To find out which strain along [0001] under uniaxial stress gives MoN (P6_3mc) a volume per atom of 9.786 Å³, within 0.004 Å³, we carry out a series of PBEsol calculations in the unnamed plane-wave code. Calculations are available only at the following settings: -3, -2, -1 and 0 %.

Starting at 0 %, the result is 9.821 Å³. With the result too high, we can rely on a simple physical fact: stretching a crystal usually gives it more volume. The setting that this suggests next is −2 %, and it gives 9.756 Å³. From a linear estimate based on the last two runs, the target should be reached near −1.1 %. The closest setting we can use is −1 %, and it yields 9.786 Å³. The result lies within the tolerance of the target value, so no further runs are needed.